Setting the pressure to reach a chosen lattice parameter a in Cu3Au (Cu3Au type)

The task is to set the pressure so that the lattice parameter a of Cu3Au (Cu3Au type) is 3.6373 Å, give or take 0.0050 Å. We use PBEsol+D3(BJ) calculations in GPAW. Only the following settings are possible for the runs: 0, 5, 10, 15 and 20 GPa.

We begin with a run at 0 GPa. It gives 3.6768 Å.

It is known that pressure usually shortens the lattice parameters. The current value is too high, so the next setting was 10 GPa. This run gave 3.6212 Å.

Fitting a straight line to the last two runs, we expect the target at about 7.1 GPa. We run at 5 GPa, as close as we can get. The result is 3.6473 Å.

5 GPa and 10 GPa are neighbouring settings. Their results enclose the target of 3.6373 Å. Still, both miss the tolerance. The nearer result is for 5 GPa, at 3.6473 Å. A straight line between them meets the target at about 6.9 GPa.